The question is at which biaxial strain in the (100) plane the in-plane stress of ZrTi2O6 (C2) reaches 0.078 GPa, within 0.010 GPa. Calculations with PBEsol in VASP 6.6.1 are used to answer it. The accessible settings are limited to -1.5, -0.75, +0.75 and +1.5 %, and the answer is therefore confined to these values.

A first calculation was made at +1.5 %. It gave 0.575 GPa. Given that more stretching needs more tensile stress, a value that is too high indicates on which side the next setting should lie. Accordingly, +0.75 % was chosen and gave 0.190 GPa. The target was approached but not reached. The next run was therefore made further along, at -0.75 %, and it gave 0.072 GPa. This result falls within the accepted tolerance around the target of 0.078 GPa. No further setting was tested. Interpolating between the runs, exactly 0.078 GPa would be reached at about -0.674 %.

The runs described above are listed below in the order in which they were carried out.

| strain (%) | in-plane stress (GPa) |
|---|---|
| 1.5 | 0.575 |
| 0.75 | 0.190 |
| -0.75 | 0.072 |